**Finding the biaxial strain in the (001) plane at which Al6CoRhRu4 (P4mm) reaches a target mean nearest-neighbour distance**

The aim of this numerical experiment is to find the biaxial strain in the (001) plane at which the mean nearest-neighbour distance of Al6CoRhRu4 (P4mm) reaches 2.5981 Å, within 0.0010 Å, using PET-OMat-S calculations in UPET. Runs are available at 0, +0.75, +1.5 and +2.25 % and at no other setting.

The search opens with a run at 0 %, which gives 2.5735 Å. As the current result is too low and stretching a crystal usually moves its atoms apart, the search continues on the side this indicates, with +0.75 %. That run gives 2.5811 Å. A linear estimate based on the two latest runs puts the target near +2.43 %. Running at +2.25 %, the nearest available setting, we obtain 2.5979 Å. With this value inside the tolerance, the search is complete after three runs.

Below, the runs are listed one by one in the order in which they were made.

| strain (%) | mean nearest-neighbour distance (Å) |
|---|---|
| 0 | 2.5735 |
| 0.75 | 2.5811 |
| 2.25 | 2.5979 |